Among 14 films that contain indium, a crystal with an electron affinity of 4.857 eV is sought, within a tolerance of 0.050 eV. Each candidate is calculated in turn, with PBE in Quantum ESPRESSO. Structural relaxation was carried out separately, with PBEsol, before the present calculations. From previous calculations, the following values of the band gap are known for the candidates.

| candidate | crystal structure | film | band gap (eV) |
|---|---|---|---|
| AlIn2N3(110) | – | 11 Å, Al at the surface | 0.336 |
| In2AsP(11-20) | P3m1 | 8.4 Å | 1.325 |
| InBP2(11-20) | R3m | 7.3 Å | 0.580 |
| In5As2P3(100) | I-4m2 | 8.4 Å | 1.074 |
| Ga3InO6(100) | – | 12 Å, In at the surface | 2.200 |
| InSb(11-20) | wurtzite | 9.2 Å | 1.045 |
| AlGaInN3(010) | Cm | 14.7 Å | 1.266 |
| Al2InP3(010) | Imm2 | 5.9 Å | 0.396 |
| Al2InN3(10-10) | – | 8 Å, In at the surface | 0.542 |
| GaInSb2(11-20) | P3m1 | 8.9 Å | 0.939 |
| Al8In2O15(0001) | – | 11 Å, In at the surface | 2.064 |
| InTe(110) | C2/m | 8.3 Å | 0.431 |
| In2IBr(010) | Amm2 | 11.6 Å | 1.308 |
| InN(10-10) | wurtzite | 12.3 Å | 0.255 |

Among films that contain indium, a larger band gap has in earlier results mostly gone with a smaller electron affinity, and the selection is made accordingly.

1. The first calculation, for InSb(11-20), yielded 3.704 eV.
2. Too low. Following the rule of thumb, AlIn2N3(110) was chosen next for its smaller band gap of 0.336 eV, and it gave 4.901 eV.

This identifies the crystal in question, and no further candidates were examined.